**Searching crystals of space group P4/mmm for a target volume per atom**

This search asks which of 8 crystals of space group P4/mmm has a volume per atom of 9.30 Å³, within 0.50 Å³. We calculate the volume per atom with PBE in VASP, one candidate at a time.

Each candidate comes with a known mean atomic mass, listed below.

```
candidate  mean atomic mass (u)
Ti2FeRu                      63
LaPt2Sn                     162
CoNi9Pt2                     81
MnCrTe2                      91
FePtIr6                     176
TiAl                         37
MnCuO2                       38
GeSiC2                       31
```

In earlier results, crystals of space group P4/mmm whose mean atomic mass is higher mostly show a volume per atom that is larger. The choice of candidates relies on this.

First, we calculate MnCrTe2 and obtain 23.60 Å³.

Too high, so we choose GeSiC2, whose mean atomic mass is lower at 31 u. Its result is 9.51 Å³.

This crystal meets the target, and the search ends.